At which pressure does Ti2In3Au3 (Amm2) reach a mean nearest-neighbour distance of 2.856 Å, within 0.001 Å? Runs with PBEsol in SIESTA 5.4.2 answer this. We can compute at 0, 1.5, 3, 4.5 and 6 GPa, and at no setting in between.

Starting at 1.5 GPa: 2.848 Å. Current result: too low. Because pressure usually brings the atoms closer together, 0 GPa is the setting to try next. The run gives 2.856 Å. This result is close enough to 2.856 Å, and the search ends.